### Which of the crystals that contain indium reaches a wanted minimum direct gap

Here I try to find, out of 10 crystals that contain indium, one whose minimum direct gap is 1.543 eV within 0.100 eV. Each candidate is calculated separately with HSE06 in the unnamed code. All structures come from an earlier relaxation with PBE. Each candidate's mean atomic mass is known beforehand and appears below.

```
candidate  structure  mean atomic mass (u)
YIn3N4          Cmmm                    61
Y2Sc2InN5       C2/m                    45
In2O3           R-3c                    56
YScInN3         P3m1                    48
Zn4GaInO7   P6_3/mmc                    43
AlInAsP        P-4m2                    62
GaIn3N4        P-43m                    59
AlIn2Sb3        P3m1                   104
Al5InN6         P31m                    28
ZnAlInO4         R3m                    39
```

Among crystals that contain indium, those with a higher mean atomic mass have mostly shown a smaller minimum direct gap in earlier results. I relied on this when selecting candidates.

Starting with In2O3, I obtain a minimum direct gap of 2.473 eV.

Since the value is above the target, I choose AlInAsP, whose mean atomic mass is higher at 62 u. Its result is 1.601 eV.

So this crystal is the one I was looking for, found after two runs.